Finding the biaxial strain in the (11-20) plane at which HgCdSe2 (P3m1) reaches a set mean nearest-neighbour distance

Target for HgCdSe2 (P3m1): a mean nearest-neighbour distance of 2.58 Å, within 0.01 Å. I vary the biaxial strain in the (11-20) plane and calculate each setting with Stillinger-Weber in LAMMPS 22 Jul 2025. My calculations are restricted to -4.5, -3, -1.5 and 0 %, so the answer has to come from those runs.

At −4.5 % the first run gives 2.56 Å.

The last result is too low, and stretching a crystal usually moves its atoms apart. I therefore chose −1.5 % as the next setting. Result: 2.60 Å.

A straight line through the last two runs reaches the target at about −3.0 %. The nearest available setting is −3 %, which gives 2.58 Å.

The result matches the target of 2.58 Å closely enough, so I end the search.